The question was which of 10 films that contain arsenic would give an electron affinity of 4.130 eV, with a tolerance of 0.040 eV. Candidates were calculated one after the other with AM05 in SIESTA 5.4.2. All structures used here had first been relaxed with PBE. The band gap of each candidate was already known from earlier calculations and is listed below.

```
candidate,crystal structure,film,band gap (eV)
Al2GaAs2P(010),Imm2,18.0 Å,1.022
AlInAs2(11-20),R3m,6.3 Å,0.512
AlGaSbAs(11-20),R3m,4.2 Å,1.617
LiBeAs(100),P4/nmm,7.5 Å,1.302
Al3AsP2(11-20),P3m1,9.9 Å,0.858
Ga3AlAs4(010),Cm,6.1 Å,0.366
AlGa2InAs4(11-20),R3m,8.3 Å,1.229
Al4SbAs2P(11-20),R3m,8.2 Å,0.939
Ga2InSbAs2(11-20),P3m1,4.3 Å,1.458
In3As2P(11-20),P3m1,6.5 Å,0.633
```

Among films that contain arsenic, earlier results indicated that the electron affinity was mostly smaller where the band gap was larger. The search was guided by this.

1. The search began with AlGaSbAs(11-20). Its electron affinity was calculated as 3.466 eV.
2. That was too low, so a crystal with a smaller band gap came next: AlGa2InAs4(11-20), whose band gap was 1.229 eV. It gave 3.712 eV.
3. The last two results, joined by a straight line, suggested a band gap of about 0.570 eV. The next run was therefore for AlInAs2(11-20), at 0.512 eV, and gave 4.573 eV.
4. A linear estimate based on the last two results gave a band gap of about 0.881 eV. Al3AsP2(11-20), with 0.858 eV, came nearest of the candidates left and gave 4.466 eV.
5. Because the last result was too high, Al2GaAs2P(010), with a larger band gap of 1.022 eV, was calculated next and gave 4.108 eV.

This was the crystal in question, found after five runs.